The density of ZrHf2TiO8 (Cm) should reach 6.61 g/cm³ within 0.01 g/cm³. The pressure is varied to find the point. Method: PBEsol, program: Quantum ESPRESSO. The available settings are 0, 2, 4 and 8 GPa. No others can be run.

At 0 GPa, the first calculation gives 6.47 g/cm³.

Current value: too low. Since pressure raises the density, the search moves toward 2 GPa. The run at 2 GPa gives 6.54 g/cm³.

By a straight line through the last two results, the target lies near 4.0 GPa. 4 GPa is the closest setting available. It yields 6.61 g/cm³.

The target was 6.61 g/cm³. This result is within the tolerance. No further runs are needed.